To find the pressure at which the volume per atom of Rh (fcc) is 13.01 Å³, within 0.04 Å³, I ran a series of calculations with PET-OMAD-S in UPET 0.3.1. Runs are possible only at 0, 5, 10, 15 and 20 GPa, so that is the set of settings to choose from.

At 5 GPa, the first calculation came out at 13.23 Å³. The value so far was too high, and since pressure lowers the volume per atom, the next setting had to lie on the side that corrects this. I chose 15 GPa, which gave 12.86 Å³. Drawing a straight line through the last two results puts the target at roughly 10.9 GPa. The closest setting I could use was 10 GPa, and there the result was 13.04 Å³. Since this lies within the tolerance, the search was complete after three runs.

For reference, the table below lists every run from above in the order it was done.

<table>
<tr><th>pressure (GPa)</th><th>volume per atom (Å³)</th></tr>
<tr><td>5</td><td>13.23</td></tr>
<tr><td>15</td><td>12.86</td></tr>
<tr><td>10</td><td>13.04</td></tr>
</table>